Question: which shear strain between [110] and [001] brings the band gap of GaAs (zinc blende) to 1.033 eV, within 0.007 eV? Method: r2SCAN+D3(BJ) in GPAW 26.7.0. The settings that can be computed are 0, +0.75, +1.5 and +2.25 %.

Starting at 0 % gives a value of 1.077 eV.
The first run sat at the edge of the available settings. It came out too high. Settings on only one side are left to try. The run with +1.5 % gives 1.011 eV.
A linear estimate from the last two runs puts the target near +1.00 %. The run is made at +0.75 %, the closest available setting. The result is 1.045 eV.
The results for +0.75 % and +1.5 % lie on either side of 1.033 eV. These two settings are neighbours, so nothing lies between them. Neither is close enough. +0.75 % comes closest, with 1.045 eV. Interpolating in a straight line gives about +1.01 %.

All runs described above are listed below in the order they were made.

| strain (%) | band gap (eV) |
|---|---|
| 0 | 1.077 |
| 1.5 | 1.011 |
| 0.75 | 1.045 |